**Control of the volume per atom of RhRu3 (Cu3Au type) by way of the biaxial strain in the (110) plane**

This search looks for the biaxial strain in the (110) plane at which the volume per atom of RhRu3 (Cu3Au type) equals 14.56 Å³, with a tolerance of 0.03 Å³. The calculations are done with PBE in CP2K. Results can be obtained at 0, +1, +2 and +3 %, but not at intermediate settings.

At 0 %, the starting point, the result is 13.91 Å³. So far the result is too low. It is known that stretching a crystal usually gives it more volume. The search therefore moves to +1 %, which gives 14.11 Å³. A straight line through the last two runs reaches the target at about +3.3 %. The nearest available setting is +3 %, which gives 14.54 Å³. With the target at 14.56 Å³, the result falls within the tolerance. The search therefore stops.